**Matching a target maximum zone-centre phonon frequency without LO shift within crystals that contain tellurium**

Which of 11 crystals that contain tellurium reaches a maximum zone-centre phonon frequency without LO shift of 297.45 cm⁻¹? A deviation of up to 7.00 cm⁻¹ is accepted. The candidates are calculated one after the other, using MACE-MPA-0 in MACE.

Known values of the bulk modulus from earlier calculations are listed for all candidates.

```
candidate      structure  bulk modulus (GPa)
TaTeO               Cmmm              119.11
LiSbTe2             R-3m               28.14
GeSnSb4Te8          C2/m               38.32
CdPb2Te3           P-3m1               41.14
HgTe         zinc blende               38.09
MgZn2CdTe4          P3m1               39.79
Zn2CdTeS2           Imm2               51.08
CuHgTeS            P-4m2               46.72
In3Te4             Fd-3m               39.39
Ga2Ag2TeSe3         Fmm2               41.54
MnZnTe2            P-3m1               48.31
```

Earlier results cover crystals that contain tellurium. Within this group, the maximum zone-centre phonon frequency without LO shift is mostly higher when the bulk modulus is higher. This trend guides the next choice.

LiSbTe2 is calculated first. It gives 196.91 cm⁻¹. Since the value is too low, CuHgTeS follows. Its bulk modulus of 46.72 GPa is higher. The calculation gives 250.44 cm⁻¹. The last result is too low. A crystal with a higher bulk modulus is next. This is Zn2CdTeS2, with a bulk modulus of 51.08 GPa. It gives 269.20 cm⁻¹. Too low. The next pick is TaTeO, whose bulk modulus is higher, at 119.11 GPa. It gives 544.41 cm⁻¹. After four runs, the search is closed without a result. By the guiding rule and the values obtained, the wanted crystal should have a bulk modulus between 51.08 GPa and 119.11 GPa. No remaining candidate has a bulk modulus in that range. The nearest value came from Zn2CdTeS2, at 269.20 cm⁻¹.